## Screening crystals of space group R3m for a target elastic constant C11

Candidates from 13 crystals of space group R3m are calculated one by one with PET-MAD-S 1.6 in UPET 0.3.1 until one has an elastic constant C11 of 632.22 GPa within 10.00 GPa. Earlier calculations give the following values of mean nearest-neighbour distance for the candidates.

```
candidate    mean nearest-neighbour distance (Å)
Ge4TeSe3                                    2.63
Al3In2As3P2                                 2.46
GaB4N5                                      1.57
MgGeN2                                      1.87
NaBiTeSe                                    3.04
B5P2N3                                      1.65
GaB4As2N3                                   1.68
GaIn6Te6Se                                  3.04
Al2In2BAs5                                  2.38
BaHfBiAs                                    2.96
VSiC2                                       1.90
InAlSb2                                     2.71
Al4Ga4Sb7As                                 2.61
```

Previous results for crystals of space group R3m link a larger mean nearest-neighbour distance mostly to a lower elastic constant C11, and the choice is based on this. For the first candidate, GaB4As2N3, the elastic constant C11 is 229.19 GPa. A smaller mean nearest-neighbour distance should raise the result, so GaB4N5 (1.57 Å) is calculated next, giving 635.15 GPa. This result is within tolerance of the target, so this is the crystal sought.